The density of RbH (rock salt) should come to 2.701 g/cm³, within 0.040 g/cm³. Calculations in CP2K with optB88-vdW show at which share of Rb replaced by Cs this happens. Runs are possible only at 0, 25, 50, 75 and 100 %.

The first try uses 75 % and yields 3.293 g/cm³. The value lies above the target, and a single point gives no direction. We therefore try 25 % and get 2.908 g/cm³. The result moves closer but still misses the target. A run further on, at 0 %, gives 2.712 g/cm³. That is within the tolerance. The search ends after three runs.